# Data on GaInP2 (R3m): minimum direct gap versus biaxial strain in the (0001) plane

This section follows a search for the biaxial strain in the (0001) plane that brings the minimum direct gap of GaInP2 (R3m) to 0.56 eV, with a tolerance of 0.01 eV, based on PBE runs in VASP 6.6.1. Runs are available at -2, -1, 0, +1 and +2 % and at no other settings, which means the setting in question can only be one of these.

Starting at 0 %, the calculation gives 0.53 eV. This is too low, and since one run alone does not show which way to go, a second run is made at −2 %, giving 0.62 eV. Drawing a straight line through the two most recent points puts the target at roughly −0.7 %, and the run at −1 %, the nearest available setting, yields 0.58 eV. Although 0.56 eV falls between the results of the adjacent settings −1 % and 0 %, neither lies within the tolerance, so the search ends without a match. The best available setting is −1 %, giving 0.58 eV, and interpolating linearly between the two results gives about −0.6 %.